Locating a desired mean nearest-neighbour distance among crystals that contain lithium

To find a crystal with a mean nearest-neighbour distance of 2.71 Å (tolerance 0.03 Å) among 9 crystals that contain lithium, we calculated candidates individually with PBEsol in the unnamed code.

The table below lists the known mean atomic mass of each candidate.

```
candidate      structure  mean atomic mass (u)
Li2FeCl4            Cmmm                 30.22
LiCuAu2Se2         P-6m2                103.73
Li6ZnAg             R-3m                 26.86
Li2Se       antifluorite                 30.95
LiAu5              F-43m                165.30
LiZnPt6           P4/mmm                155.35
Li4Ag2BiSb         P-4m2                 71.78
LiZrC4               P-1                 24.37
Li6BrClO2         P4/mmm                 18.90
```

Earlier results for crystals that contain lithium show that those with a higher mean atomic mass mostly have a larger mean nearest-neighbour distance, and this trend guided the choice of candidates. We began with LiZrC4, whose mean nearest-neighbour distance comes out as 1.60 Å. Next, LiAu5 was chosen for its higher mean atomic mass of 165.30 u, since the previous value was too low. It yields 2.85 Å. Assuming a linear relation between the last two points, the target corresponds to a mean atomic mass of roughly 149.52 u. Among the candidates left, LiZnPt6 is closest at 155.35 u, and it yields 2.72 Å. No other candidates were needed, because this crystal meets the target of 2.71 Å within the tolerance.